We want the biaxial strain in the (010) plane at which the volume per atom of Nb2Al3CuRu4 (Amm2) reaches 13.79 Å³, within 0.02 Å³. LDA calculations in SIESTA 5.4.2 answer this. Only a fixed set of settings is available: -1.6, -0.8, 0, +0.8 and +1.6 %.

The first run, at 0 %, gives 13.90 Å³. Here stretching a crystal usually gives it more volume. Our result is too high, so −1.6 % is the sensible next step. It yields 13.66 Å³.

We draw a straight line through the last two results. It hits the target near −0.73 %. We run at −0.8 %, the closest setting, and get 13.78 Å³. This lies within the tolerance of the target, so the search ends.